# Finding the biaxial strain in the (0001) plane that gives NaNbO3 (R-3) a chosen minimum direct gap

PBEsol calculations in CP2K are used to find the biaxial strain in the (0001) plane at which the minimum direct gap of NaNbO3 (R-3) equals 4.16 eV to within 0.01 eV. Runs are available at -2, -1, 0, +1 and +2 % and at no other settings.

The first run, at 0 %, gives 4.09 eV. That is below the target. To learn which way to go we need a second point, and at +2 % the result is 3.95 eV. Drawing a straight line through the last two points puts the target near −1.0 %. We run the closest available setting, −1 %, and obtain 4.13 eV. The result moved the right way but is still short of the target, so we go on to −2 %, which gives 4.16 eV. The result is close enough to the target of 4.16 eV, and no further runs are needed.